I tried to determine the strain along [11-20] under uniaxial stress at which Se (P3_221) reaches a band gap of 0.397 eV, allowing a deviation of 0.008 eV. All runs were done with PBE+D3(BJ) in Quantum ESPRESSO 7.5. Runs were possible only at -1.5, 0, +1.5 and +3 %, so I had to choose from these values.

I began with a run at 0 %, which gave 0.450 eV.

Since the result was too high and a single run did not show the direction, I ran a second calculation at +3 %, which gave 0.564 eV.

Using the last two runs for a linear estimate, I expected the target at roughly −1.4 %. At −1.5 %, the closest setting I had, the result was 0.399 eV.

Since this lies within the tolerance, I took it as the final result and stopped.